Which pressure gives VC (rock salt) a density of 6.33 g/cm³, within 0.02 g/cm³? Calculations with PBEsol, carried out in Quantum ESPRESSO, settle this. The accessible settings are limited to 0, 5, 10, 15 and 20 GPa.

At 0 GPa, the first calculation gives 6.00 g/cm³. So far the value is too low. The relevant fact is that pressure raises the density. Accordingly, 5 GPa is tried next. Its result is 6.09 g/cm³. Fitting a straight line through the last two runs suggests about 18.3 GPa. At 20 GPa, the nearest available setting, the value is 6.33 g/cm³. With this value the target is reached within the tolerance. The search is complete.